Finding the biaxial strain in the (111) plane that gives YCo2 (cubic Laves) a chosen in-plane stress

At what biaxial strain in the (111) plane does the in-plane stress of YCo2 (cubic Laves) come to -1.3 GPa, give or take 0.3 GPa? This search answers the question with PBEsol calculations run in VASP. Runs are available at -1.6, -0.8, +0.8 and +1.6 % and at no other settings.

The search opens with a run at -1.6 %, which gives -2.7 GPa. The value obtained so far is too low. Since more stretching needs more tensile stress, the next run uses +0.8 %, which gives 1.2 GPa. A straight line through the last two runs reaches the target at about -0.74 %. The nearest available setting is -0.8 %, which gives -1.3 GPa. The result is close enough to the target of -1.3 GPa, and no further runs are needed.